So here's the problem: of 10 crystals that contain chromium, which one has a longitudinal speed of sound of 6.737 km/s, to within 0.200 km/s? We'll compute the longitudinal speed of sound one candidate at a time, with MACE-MPA-0 in MACE.

We start with the mean atomic mass, which is known for all of them.

```
candidate	mean atomic mass (u)
HfTi2CrN4 (Pmmm)	47.78
HfCrAlN3 (I4mm)	49.91
LiCrAsI (P3m1)	65.19
CrWMo2N4 (P3m1)	60.47
Hf4Cr2BN (P-3m1)	105.35
CrSi2 (P6_222)	36.06
Hf3Cr2N5 (R-3m)	70.95
Nb2Cr2CN (P2_1/m)	52.64
Ti3CrN4 (Pm-3m)	31.45
Cr3FeO6 (R3)	30.78
```

We can lean on what is known for crystals that contain chromium. There, those with a higher mean atomic mass have mostly shown a lower longitudinal speed of sound, and this guides the choice.

1. So we try Ti3CrN4 first, and the longitudinal speed of sound is 8.318 km/s.
2. Since that's too high, we look for a higher mean atomic mass. For HfCrAlN3 the mean atomic mass is 49.91 u, and the result is 6.805 km/s.

That is within the tolerance, so this crystal is the one we were looking for, found after two runs.